At which biaxial strain in the (0001) plane does the minimum direct gap of WSe2 (P6_3/mmc) reach 1.373 eV, within 0.020 eV? PBE calculations in FLEUR answer this. Relaxation of the structures had been done earlier, with PBE+D3(BJ). Only 0, +1.5, +3 and +4.5 % are available as settings for the runs.

The first run, at 0 %, gives 1.566 eV.

The first run used an end setting of the range and its result was too high, so only settings on one side remain. The next is +1.5 %, which gives 1.386 eV.

That meets the target 1.373 eV within the tolerance. Search complete after two runs.